## Finding the share of Ge replaced by C that gives Si4Ge3Sn (P3m1) a target volume per atom

For Si4Ge3Sn (P3m1), the volume per atom should come to 19.909 Å³, within 0.500 Å³. Calculations with GFN1-xTB in tblite 0.8.0 determine the share of Ge replaced by C needed. Calculations are available only at the following settings: 0, 33.3, 66.7 and 100 %.

A first calculation at 0 % yields 23.877 Å³. Starting at an extreme setting gave a value above the target. The remaining candidates therefore all lie on one side, and 66.7 % is tried next. The result is 17.324 Å³. The linear estimate from the last two runs is about 40 %. We take 33.3 %, the nearest setting available, and obtain 20.190 Å³. That falls within the tolerance, which ends the search. It took three runs in total.